For Ga4Sb3As (Cm) we ask which biaxial strain in the (001) plane gives a volume per atom of 28.736 Å³ within 0.050 Å³. The answer comes from a series of PBE calculations carried out in VASP 6.6.1. Only -1, 0, +1 and +2 % can be chosen as settings for a run.

The starting run at 0 % comes out at 28.395 Å³. The current value is too low, and since stretching a crystal usually gives it more volume, we choose +1 % for the next run. It yields 28.760 Å³. This matches the target of 28.736 Å³ within the tolerance, so the search stops after two runs. Interpolated between the runs, exactly 28.736 Å³ corresponds to about +0.93 %.